At which share of Al replaced by In does the maximum zone-centre vibration frequency of AlSb (zinc blende) come to 311 cm⁻¹, within 5 cm⁻¹? This was determined from PBEsol calculations in VASP 6.6.1. Only the settings 0, 25, 50, 75 and 100 % are accessible in the present set of runs.

We started at 100 %, which gives 171 cm⁻¹.

50 % was tried next, because the first run, made at the end of the range of settings, gave a value that was too low and left candidates on one side only. It gave 308 cm⁻¹. Since this result is within the tolerance, no further runs were needed. In total, the search took two runs.